## On the pressure needed for a given minimum direct gap in InAlN2 (P3m1)

The question here is the pressure at which InAlN2 (P3m1) attains a minimum direct gap of 1.079 eV, within 0.010 eV, and it is answered by calculations with PBEsol in VASP. Runs could be performed at 0, 5, 10, 15 and 20 GPa and at no other settings.

The first run, at 20 GPa, gives 1.172 eV. With the first run placed at the extreme end of the range and its result too high, the search could only move in one direction. 15 GPa was therefore tried next, giving 1.127 eV. A straight line through the last two runs reaches the target at about 9.7 GPa. The nearest available setting is 10 GPa, which gives 1.073 eV. That result is within the tolerance, and no further runs were needed.